For 10 crystals that contain tin, the mean nearest-neighbour distance is calculated with PBE in VASP 6.6.1, candidate by candidate, until one reaches 3.1355 Å within 0.0400 Å. Each candidate's mean atomic mass is available in advance and appears in the table below.

```
candidate       structure  mean atomic mass (u)
HfSn3O8              C2/m                    55
SnPbAs2               R3m                   119
Rb2CaSnBr6         P4/mmm                    81
Si3GeSn4               Pm                    79
AgAuSn2              P3m1                   136
Si2Ge3Sn2C           Fmm2                    65
LaAu2Sn           Heusler                   163
Li2Hg2Sn2Sb3As       Fmm2                   109
TiCo2Sn           Heusler                    71
Ge2SnC              P-6m2                    69
```

Earlier results for crystals that contain tin show that those with a higher mean atomic mass mostly have a larger mean nearest-neighbour distance. The search uses this to choose the next candidate.

1. Calculation of SnPbAs2 comes first and gives 2.6903 Å.
2. The result is too low, so the next candidate has a higher mean atomic mass: LaAu2Sn, with 163 u. It gives 3.1455 Å.

With this value inside the tolerance, the crystal is the one sought, and the workflow finishes after two runs.